Locating a given mean nearest-neighbour distance among crystals that contain molybdenum

The question addressed was which of 11 crystals that contain molybdenum would have a mean nearest-neighbour distance of 2.106 Å with a tolerance of 0.020 Å. Calculations with PBEsol in the unnamed code were performed on one candidate at a time. The following table gives the mean atomic mass of each candidate, which was known before the search began.

```
candidate   structure  mean atomic mass (u)
ZrTa2MoSi2       Fmm2                100.87
Ti4Mo3N7         C2/m                 41.24
TiTaMo           P3m1                108.26
TiRuMo2N4        P3m1                 49.61
WMoC2          Pmc2_1                 75.95
Mo2C        CdI2 type                 67.97
NiRu6Mo3         P3m1                 95.30
NbRu4Mo          C2/m                 98.86
Ag2Mo3           C2/m                100.72
Ru4Mo3           R-3m                 98.88
RhMo             R-3m                 99.43
```

Earlier work on crystals that contain molybdenum had shown a general tendency for a higher mean atomic mass to accompany a larger mean nearest-neighbour distance, and the search followed this tendency.

WMoC2 was calculated first, and its mean nearest-neighbour distance was found to be 2.183 Å. The value lay above the target, so the search moved to a lower mean atomic mass. For Mo2C, with 67.97 u, the calculation gave 2.099 Å. The crystal was therefore the one sought, and the search concluded.